**Finding a crystal with a given minimum direct gap among sheets that contain bromine**

Which of 9 sheets that contain bromine has a minimum direct gap of 2.06 eV, within 0.10 eV? We calculated the minimum direct gap one candidate at a time with PBEsol in GPAW 26.7.0.

Earlier calculations give the mean nearest-neighbour distance of each candidate, listed below.

<table>
<tr><th>candidate</th><th>mean nearest-neighbour distance (Å)</th></tr>
<tr><td>ZrHfP2Br2</td><td>2.601</td></tr>
<tr><td>Zr2BrN2Cl</td><td>2.349</td></tr>
<tr><td>BiSbBr6</td><td>2.816</td></tr>
<tr><td>CaGeBr5Cl</td><td>2.480</td></tr>
<tr><td>BaIBr</td><td>3.283</td></tr>
<tr><td>NbInBr2N2</td><td>2.260</td></tr>
<tr><td>BiBrO</td><td>2.600</td></tr>
<tr><td>Ti4BrN4Cl3</td><td>2.151</td></tr>
<tr><td>MgBr2</td><td>2.668</td></tr>
</table>

The choice is guided by earlier results for sheets that contain bromine, in which a larger mean nearest-neighbour distance mostly came with a larger minimum direct gap. The first candidate is BiSbBr6, whose minimum direct gap comes out as 2.63 eV. This is too high, so we turned to a crystal with a smaller mean nearest-neighbour distance: MgBr2, whose mean nearest-neighbour distance is 2.668 Å, gives 4.83 eV. With MgBr2 the value moved the wrong way, so the mean nearest-neighbour distance is not the only factor at work, and we carried on with the remaining candidates. Since the result is too high, we chose Ti4BrN4Cl3, whose mean nearest-neighbour distance is smaller at 2.151 Å, and obtained 0.54 eV. A straight line through the last two results puts the target at a mean nearest-neighbour distance of about 2.334 Å. Of the remaining candidates, Zr2BrN2Cl (2.349 Å) comes nearest, and it gives 2.03 eV. This lies within the tolerance around the target of 2.06 eV, so this crystal is the one sought, found after four runs.